**A crystal with the target ionisation energy among films with (100) faces**

Among 9 films with (100) faces, I searched for one whose ionisation energy equals 4.545 eV to within 0.100 eV, using PBE+D3(BJ) calculations in GPAW, one candidate at a time. The structures used here are those obtained from an earlier relaxation with PBE.

The band gap of each candidate is known from earlier calculations and is listed below.

```
candidate	crystal structure	film	band gap (eV)
MgH2(100)	rutile	13.5 Å	3.34
LiBeP(100)	P4/nmm	9.0 Å	1.33
Ga2SbP(100)	Pmn2_1	6.2 Å	0.68
Al2O3(100)	C2/m	17.4 Å	4.28
In2SeS(100)	Pmn2_1	8.2 Å	1.31
BaCdSbF(100)	P4/nmm	4.6 Å	0.72
In3Sb2P(100)	I-4m2	9.1 Å	0.53
SnO2(100)	rutile	9.7 Å	1.32
ZnSiN2(100)	Pna2_1	7.9 Å	2.01
```

I picked the next candidate using a trend seen in earlier results for films with (100) faces, where those with a larger band gap mostly also have a higher ionisation energy.

The ionisation energy of Ga2SbP(100), the first candidate, is 5.221 eV. To bring the result down, I turned to In3Sb2P(100), which has a smaller band gap of 0.53 eV. Its result is 4.481 eV. With this result, the crystal meets the target value 4.545 eV, and no further candidates were needed.